Calculations with PBE+D3(BJ) in ABINIT 10.8.3 were used to determine the pressure at which the density of AlB2PN2 (P-6m2) reaches 2.418 g/cm³, within 0.010 g/cm³. No settings other than 0, 1, 2 and 3 GPa were considered in the calculations.

A first run is made at 0 GPa. It gives 2.303 g/cm³. The next run used 2 GPa, which gave 2.452 g/cm³. This setting was chosen on the side indicated by physics, since pressure raises the density and the preceding value was too low. With the target between the values at 0 GPa and 2 GPa, 1 GPa is chosen next, giving 2.389 g/cm³. No setting met the tolerance. The target 2.418 g/cm³ lies between the results for the neighbouring settings 1 GPa and 2 GPa, but neither result falls within the tolerance. The closest result, 2.389 g/cm³, was obtained with 1 GPa. A linear interpolation between the two results reaches the target at about 1.5 GPa.

A complete record of the runs, arranged in the order in which they were made, is given in the table below.

| pressure (GPa) | density (g/cm³) |
|---|---|
| 0 | 2.303 |
| 2 | 2.452 |
| 1 | 2.389 |